This section describes a search for the pressure that brings the mean nearest-neighbour distance of AgHF2 (R-3m) to 1.453 Å, within 0.002 Å. All runs use PBEsol in Quantum ESPRESSO. Runs can be carried out at 0, 4, 8 and 12 GPa only.

An initial calculation at 8 GPa yields 1.443 Å.

At this stage the result is too low. It is known that pressure usually brings the atoms closer together. The search therefore moves to 0 GPa, where the calculated value is 1.471 Å.

A linear estimate based on the last two results places the target near 5.1 GPa. The run is made at the closest available setting, 4 GPa, and yields 1.453 Å.

As this lies within the tolerance, the search terminates here.

All runs discussed in this section are collected in the following table, ordered as they were made.

\begin{tabular}{lr}
\hline
pressure (GPa) & mean nearest-neighbour distance (Å) \\
\hline
8 & 1.443 \\
0 & 1.471 \\
4 & 1.453 \\
\hline
\end{tabular}